### Candidate search for a specified minimum direct gap among crystals that contain oxygen

Calculations with G0W0@LDA in ABINIT were run on one candidate at a time to find which of 10 crystals that contain oxygen had a minimum direct gap of 2.419 eV, within 0.200 eV. Structural relaxation had been done earlier with PBE+D3(BJ), and those structures were used as input. For each candidate, the mean atomic mass was known beforehand:

| candidate | structure | mean atomic mass (u) |
|---|---|---|
| ZrO2 | CdI2 type | 41.07 |
| MgZrO3 | P4mm | 32.71 |
| BiIO | P4/nmm | 117.29 |
| ZnO | wurtzite | 40.69 |
| MgGeO3 | P4mm | 28.99 |
| MgH2O2 | P-3m1 | 11.66 |
| GeO2 | P-3m1 | 34.88 |
| MgTiO3 | P4mm | 24.03 |
| ZnO | P6_3/mmc | 40.69 |
| CaH2O2 | P-3m1 | 14.82 |

The choice was guided by earlier results for crystals that contain oxygen: in most of them, a higher mean atomic mass came with a smaller minimum direct gap. MgGeO3 was calculated first and gave 4.528 eV. The value was too high. The search moved to a higher mean atomic mass with ZnO (wurtzite) (40.69 u), which gave 2.301 eV. This crystal met the tolerance, and the search ended with it. In total, two runs were made.